Searching crystals of three elements for a target maximum zone-centre phonon frequency without LO shift

Calculations with VASP at the LDA level are applied to 12 crystals of three elements, one at a time, to find a crystal whose maximum zone-centre phonon frequency without LO shift is 704.96 cm⁻¹ within 20.00 cm⁻¹. As a starting point, the mean nearest-neighbour distance of every candidate is available from earlier calculations, and these values are given in the following table.

```
candidate,structure,mean nearest-neighbour distance (Å)
NaInO2,R-3m,2.240
SnPbO3,cubic perovskite,2.188
Ta2WN3,R32,2.193
Ga2InSb3,Imm2,2.649
MgPbSe2,P3m1,2.633
MgSnN2,R3m,2.031
YAl3O6,R3,1.892
B6Sb5N,P3m1,2.087
Ca2ZnO3,P-3m1,2.247
GaInAs2,P-4m2,2.491
In3As2P,I-4m2,2.575
Al3AsP2,Imm2,2.369
```

Since earlier results for crystals of three elements show that those with a larger mean nearest-neighbour distance mostly have a lower maximum zone-centre phonon frequency without LO shift, the mean nearest-neighbour distance of each candidate offered a guide to where its maximum zone-centre phonon frequency without LO shift would lie.

Calculated first, MgPbSe2 has a maximum zone-centre phonon frequency without LO shift of 280.21 cm⁻¹.

Too low a result leads next to SnPbO3, whose mean nearest-neighbour distance of 2.188 Å is smaller, and the calculation gives 710.41 cm⁻¹.

As this result meets the target within the tolerance, this crystal is the one being looked for, and the search was complete after two runs.